This section follows a search for the pressure that gives Mg3CO (Cmme) a density of 2.483 g/cm³, within 0.020 g/cm³, the density being calculated with PBE in VASP. The search is confined to the settings 0, 4, 8 and 16 GPa, since these are the only ones at which a run can be made.

The first run, at 0 GPa, gives 2.364 g/cm³. It is known that pressure raises the density. With the current value too low, this fixes the side on which the search must continue, and the run with 8 GPa returned 2.589 g/cm³. On a linear estimate based on the last two runs the target lies at roughly 4.2 GPa. Of the settings available, 4 GPa comes closest, and there the result is 2.485 g/cm³. The result falls within the tolerance of the target, and the search is complete after three runs.

All of these calculations are gathered in the table that follows, in the order in which they were performed.

```
pressure (GPa),density (g/cm³)
0,2.364
8,2.589
4,2.485
```